## Looking among crystals that contain gallium for a given longitudinal speed of sound

The question is which of 9 crystals that contain gallium has a longitudinal speed of sound of 5.00 km/s, within 0.08 km/s. We calculate the longitudinal speed of sound one candidate at a time, with r2SCAN in the unnamed code.

The table below gives the mean nearest-neighbour distance of the candidates, as found in earlier calculations.

| candidate | mean nearest-neighbour distance (Å) |
|---|---|
| Ga2In5N7 (R3m) | 2.063 |
| GaIn6As7 (R3) | 2.577 |
| Zn2GaPN4 (I-4) | 1.786 |
| GaIn2AsP2 (Cm) | 2.450 |
| Ga2In5As7 (R3m) | 2.560 |
| GaIn6P7 (R3) | 2.488 |
| GaIn6Sb7 (R3) | 2.773 |
| Ga3AsN2 (I-4m2) | 2.068 |
| Ga6SbAsP4 (C222) | 2.403 |

For crystals that contain gallium, earlier results suggest that where the mean nearest-neighbour distance is larger, the longitudinal speed of sound is mostly lower. That points us toward the next candidate. For Ga2In5As7, the first candidate, the longitudinal speed of sound is 4.30 km/s. Too low. The next candidate, Ga6SbAsP4, has a smaller mean nearest-neighbour distance of 2.403 Å and gives 5.58 km/s. If we draw a straight line through the last two results, the target falls at a mean nearest-neighbour distance of roughly 2.474 Å. The closest candidate left is GaIn6P7, at 2.488 Å, which yields 5.08 km/s. This is the crystal we were looking for, and the search ends here.